## Target electron affinity: a search over films that contain oxygen

We searched 10 films that contain oxygen for an electron affinity of 1.921 eV within 0.100 eV, calculating one candidate at a time with r2SCAN in VASP. These calculations use structures relaxed with PBEsol. The band gap of each candidate is known from earlier calculations and listed below.

| candidate | crystal structure | film | band gap (eV) |
|---|---|---|---|
| CdO(110) | zinc blende | 10.8 Å | 0.7 |
| MgGeO3(10-11) | R-3 | 8.2 Å | 2.9 |
| Cu2O(111) | Pn-3m | 9.8 Å | 0.7 |
| KScO2(11-20) | R-3m | 9.6 Å | 3.2 |
| Ga2O3(100) | C2/m | 17.9 Å | 2.9 |
| Al2O3(100) | C2/m | 22.9 Å | 5.2 |
| Al3InO6(0001) | – | 9 Å, In at the surface | 2.5 |
| V2O5(010) | Pmmn | 17.3 Å | 1.3 |
| TiGeO4(001) | P-42_1m | 17.6 Å | 2.0 |
| TiO2(001) | P2_1/c | 7.4 Å | 3.3 |

Among films that contain oxygen, a larger band gap has mostly gone with a smaller electron affinity in earlier results. The choice follows this.

For Ga2O3(100), the first candidate, the result is 4.473 eV. Since the value is too high, we pick Al2O3(100) with its larger band gap (5.2 eV) and obtain 1.956 eV. That matches 1.921 eV within tolerance, and this crystal is the one looked for, found after two runs.